Screening films that contain lead for a target electron affinity

We search 8 films that contain lead for an electron affinity of 3.69 eV, within 0.08 eV. One candidate is calculated at a time, with PBEsol in CP2K 2026.2. Structure relaxation was done with r2SCAN prior to the calculations listed here.

The following table gives the known band gap of the candidates. All values are from earlier calculations.

| candidate | crystal structure | film | band gap (eV) |
|---|---|---|---|
| CdPb4Te5(110) | I4/m | 14.2 Å | 0.7 |
| Mg3SnPb2Se6(010) | C2/m | 12.4 Å | 0.7 |
| SnPbTeSe(11-20) | R3m | 6.6 Å | 0.5 |
| Pb6Te5Se(10-10) | P-3m1 | 3.9 Å | 0.4 |
| SnPb2Se3(11-20) | P-3m1 | 8.6 Å | 0.8 |
| Ba2SnPbO6(100) | I4/m | 8.9 Å | 0.3 |
| LiGaPb2O6(10-10) | P-31m | 9.3 Å | 0.4 |
| TlPbI3(110) | Cmcm | 17.5 Å | 2.2 |

Among films that contain lead, a larger band gap mostly goes with a smaller electron affinity. Earlier results show this, and the search uses it.

1. Candidate 1 is LiGaPb2O6(10-10), with a result of 5.70 eV.
2. This is too high. So a crystal with a larger band gap is next: TlPbI3(110), with 2.2 eV. It gives 3.73 eV.

This is the crystal the search looked for.